# Finding the biaxial strain in the (0001) plane at which ScGaO3 (R32) reaches a target volume per atom

To answer at which biaxial strain in the (0001) plane the volume per atom of ScGaO3 (R32) reaches 11.31 Å³ within 0.03 Å³, runs with PBE in the unnamed code are carried out. Only the settings -2.4, -1.2, 0, +1.2 and +2.4 % were available for the runs.

A first run is made at 0 % and gives 11.00 Å³. It is known that stretching a crystal usually gives it more volume. With the present value too low, the next run therefore uses +1.2 %, which yields 11.15 Å³.

Drawing a straight line through the last two results puts the target at about +2.5 %, so the next run is at +2.4 %, the nearest setting available. It gives 11.31 Å³. With this value inside the tolerance, the search is complete after three runs.